At which biaxial strain in the (10-10) plane does the density of CoPd (R-3m) reach 10.941 g/cm³, within 0.020 g/cm³? I answer this question with calculations using PBEsol in VASP. The available data are limited to the settings -1.5, -0.75, 0, +0.75 and +1.5 %.

A first calculation at 0 % yields 10.773 g/cm³.

It is known that stretching a crystal usually lowers its density. With the current value too low, this points me towards -1.5 %, where the result is 10.955 g/cm³.

That is close enough to 10.941 g/cm³, and the search is complete.